Goal: find the pressure that gives Mg2Sn (antifluorite) a minimum optical phonon frequency of 203 cm⁻¹, to within 1 cm⁻¹. Method: MACE-MPA-0 in MACE. The available settings are 0, 0.5, 1 and 2 GPa. No other values can be run.

The first run is at 0.5 GPa. It gives 194 cm⁻¹. Too low. With one point the direction is unclear. A second run at 0 GPa gives 190 cm⁻¹. From the last two runs, a linear estimate gives about 1.62 GPa. The closest setting we can use is 2 GPa. This gives 203 cm⁻¹. That is close enough to 203 cm⁻¹. We stop here.